Search among sheets that contain silicon for a target electron affinity

The task is to find which of 11 sheets that contain silicon has an electron affinity of 4.046 eV, within 0.030 eV. The electron affinity is calculated for one candidate at a time, with PBE+D3(BJ) in VASP 6.6.1. The band gap of each candidate is known from earlier calculations. The table lists these values.

```
candidate	form	band gap (eV)
CrSiTe3	single layer	0.37
V2MoSiO10	single layer	1.94
SiP	single layer	1.86
SiGe5P6	single layer	1.66
Si3As2O9	single layer	5.30
SiS2	4 layers	1.55
Hg6Si2O7	2 layers	1.71
Cr2SiGeTe6	4 layers	0.26
SiP2	single layer	1.31
SiGeP2	2 layers	0.99
SiGe2P3	single layer	1.74
```

Within sheets that contain silicon, the electron affinity is mostly smaller where the band gap is larger. This rule from earlier results directs the search.

1. The first run is for CrSiTe3. It gives 4.456 eV.
2. The result is too high. So the search turns to a larger band gap. The choice is SiGeP2, at 0.99 eV. Its result is 4.060 eV.

The target of 4.046 eV is reached within the tolerance. This crystal is the answer, found after two runs.